We sought the share of Cl replaced by Br at which the band gap of CuCl (zinc blende) reaches 0.407 eV within 0.006 eV, using PBEsol calculations in GPAW 26.7.0. Calculations are available only at the following settings: 0, 25, 50, 75 and 100 %.

The first run, at 50 %, gives 0.472 eV.

As the result lies above the target and a single run does not indicate which way to proceed, we tried 0 %, which gives 0.525 eV.

The previous change moved the value away from the target. A run on the opposite side, at 75 %, yields 0.440 eV.

The value approached the target but did not reach it. A run further along, at 100 %, gives 0.405 eV.

This agrees with the target of 0.407 eV within the tolerance, and the search ends after four runs.

By interpolation, the setting that would give exactly 0.407 eV is estimated at about 98.6 %.